Search for the strain along [100] under uniaxial stress that gives ZrHf2TiO8 (Pmm2) a target band gap

At which strain along [100] under uniaxial stress does ZrHf2TiO8 (Pmm2) have a band gap of 2.06 eV? A deviation of up to 0.01 eV is accepted. The search uses AM05 calculations run in SIESTA. The calculations used structures relaxed earlier with PBE. The set of accessible settings is limited to -1.5, 0, +1.5 and +3 %.

At 0 %, the first run gives 2.10 eV. This value is too high. One run does not show which way to go. A second run is therefore made at −1.5 %. It gives 2.16 eV. Drawing a straight line through the last two runs puts the target at about +1.0 %. The run is made at +1.5 %, as close as possible. It gives 2.06 eV. The target of 2.06 eV is met within the tolerance. The search stops here.